## Adjusting the biaxial strain in the (0001) plane until BN (P6_3/mmc) has the required mean nearest-neighbour distance

The question is which biaxial strain in the (0001) plane gives BN (P6_3/mmc) a mean nearest-neighbour distance of 1.4522 Å, to within 0.0020 Å. I answered it with LDA calculations in GPAW. Runs are only available at -0.75, 0, +0.75 and +1.5 %.

A first run at 0 % gives 1.4367 Å. Stretching a crystal usually moves its atoms apart. With the current value too low, that points to +0.75 %, and the run there gives 1.4474 Å. Right direction, but not far enough, so next is +1.5 %: 1.4582 Å. So the search ends without a match. Between neighbouring settings +0.75 % and +1.5 % the result passes 1.4522 Å, but neither is close enough. Best is +0.75 %, giving 1.4474 Å. Interpolating linearly, 1.4522 Å would be reached at about +1.08 %.